Using SevenNet-0 in SevenNet 0.13.0, we search 13 crystals of space group P-4m2 for one with a volume per atom of 13.4 Å³, allowing a deviation of 0.7 Å³. Candidates are calculated one at a time. The following table shows the known mean atomic mass of each candidate.

| candidate | mean atomic mass (u) |
|---|---|
| Ga2BiAs | 105.84 |
| CdSnP2 | 73.27 |
| In2SbAs | 106.58 |
| AlInP2 | 50.94 |
| Ga2SbAs | 84.03 |
| ZrHf3Se8 | 104.87 |
| In6AsP5 | 76.56 |
| HfTi3O8 | 37.51 |
| Cu2PF | 44.27 |
| HfTaO4 | 70.57 |
| ZnHgO2 | 74.49 |
| AlInAs2 | 72.91 |
| Al2SbAs | 62.66 |

We can narrow the search with a trend seen in earlier results for crystals of space group P-4m2: those with a higher mean atomic mass mostly also have a larger volume per atom. For AlInP2, the first candidate, the calculated volume per atom is 23.5 Å³. The value lies above the target. We therefore choose a crystal with a lower mean atomic mass, namely HfTi3O8 (37.51 u), which gives 10.4 Å³. From a linear estimate, a mean atomic mass of about 40.59 u should hit the target. Of the remaining crystals, Cu2PF is closest at 44.27 u, and its result is 13.3 Å³. This crystal is the one we were looking for, so the search ends after three runs.